Calculations with PET-OMat-S in UPET were run one candidate at a time to find which of 12 crystals of space group P4/mmm had a maximum zone-centre phonon frequency without LO shift of 226 cm⁻¹, within 10 cm⁻¹. The table below gives the mean nearest-neighbour distance for each candidate, taken from calculations made earlier.

```
candidate,mean nearest-neighbour distance (Å)
NiCu,2.5062
KGdIr2S6,2.5147
HfVCu2O4,2.1820
ZrCrN2,2.1983
Co9Ni2Pt,2.4831
Mg2CoAg,2.7015
LaYSc2O6,2.1895
Fe2Co5Ni,2.4786
NbZn2Ni9,2.5262
Ba2AlAsSe6,2.7683
TaNbRu6,2.7564
Mn2PdIr,2.6619
```

For crystals of space group P4/mmm, earlier results had shown that the mean nearest-neighbour distance and the maximum zone-centre phonon frequency without LO shift mostly moved in opposite directions, with a larger mean nearest-neighbour distance giving a lower maximum zone-centre phonon frequency without LO shift. We relied on this when choosing.

The search began with HfVCu2O4. Its maximum zone-centre phonon frequency without LO shift was calculated as 409 cm⁻¹.

Since the value was too high, the next candidate had a larger mean nearest-neighbour distance. This was Fe2Co5Ni, with a mean nearest-neighbour distance of 2.4786 Å, and it gave 274 cm⁻¹.

A linear estimate from the last two results placed the target near a mean nearest-neighbour distance of 2.5841 Å. The closest remaining candidate was NbZn2Ni9 (2.5262 Å), which gave 268 cm⁻¹.

Because the last result was too high, Mn2PdIr, with a larger mean nearest-neighbour distance of 2.6619 Å, was calculated next and gave 254 cm⁻¹.

That was too high, so a crystal with a larger mean nearest-neighbour distance came next: Mg2CoAg, whose mean nearest-neighbour distance was 2.7015 Å. It gave 309 cm⁻¹.

Mg2CoAg did not follow the rule of thumb, and its result ended further from the target. The mean nearest-neighbour distance therefore did not fully decide the outcome, and we carried on. Because the last result was too high, Ba2AlAsSe6, with a larger mean nearest-neighbour distance of 2.7683 Å, was calculated next and gave 233 cm⁻¹.

With this result close enough to 226 cm⁻¹, the search among the crystals was complete.